The task is to find the thickness of a hydrogen-capped film with (0001) faces at which C (P6_3/mmc) has a minimum direct gap of 2.89 eV. A deviation of 0.02 eV is allowed. Each run is a calculation with HSE06@PBE, done in GPAW. The atomic positions and cells had already been relaxed with PBEsol. Calculations are available only at 6.2, 10.4, 14.6 and 18.7 Å.

First, a run at 14.6 Å. This gives 2.97 eV. Too high. With one point we cannot tell which way to move. So we try 6.2 Å. The result is 3.37 eV. The value moved away from the target. We therefore try 18.7 Å instead. It gives 2.90 eV. The result lies within the tolerance. We are done after three runs.